Problem: at which shear strain between [001] and [010] does the mean nearest-neighbour distance of Zr2HfTiSi8 (Cm) reach 2.5202 Å, within 0.0020 Å? Calculations with PET-MAD-S 1.6 in UPET answer this. The setting must be one of 0, +2.25, +4.5 and +6.75 %, as no other runs are possible.

To begin, 0 % is tried, giving 2.5344 Å. At the outermost setting the value was already too high. The remaining settings therefore all lie on one side, and +4.5 % comes next, giving 2.5059 Å.

Drawing a straight line through the last two results puts the target at about +2.2 %, so +2.25 % is run next and gives 2.5207 Å. That result is close enough to the target of 2.5202 Å, and the search stops after three runs.